The search covers 11 crystals of space group C2/m that contain oxygen and seeks a band gap of 4.484 eV, within 0.200 eV. Each step is one WC calculation in SIESTA 5.4.2. Before these calculations, each structure was relaxed with PBE.

The table lists the known mean atomic mass of each candidate.

\begin{tabular}{lr}
\hline
candidate & mean atomic mass (u) \\
\hline
Sr2MgB2O6 & 29 \\
Hf5N5O2 & 83 \\
Al2O3 & 20 \\
Lu2O3 & 80 \\
Mg2As2O7 & 28 \\
Zr2N2O & 45 \\
Hf5P5O2 & 90 \\
Ga2O3 & 37 \\
In2O3 & 56 \\
ZrHfGe2O8 & 45 \\
AlInCu2O4 & 42 \\
\hline
\end{tabular}

The choice uses a trend from earlier results for crystals of space group C2/m that contain oxygen: where the mean atomic mass is higher, the band gap is mostly smaller. Starting with Ga2O3, the calculation gives 1.783 eV. Too low, so next a crystal with a lower mean atomic mass: Mg2As2O7, at 28 u. It gives 2.869 eV. Since the value is too low, the next candidate has a lower mean atomic mass: Al2O3, with 20 u. Result: 4.304 eV. The search is over: this is the crystal sought. Total: three runs.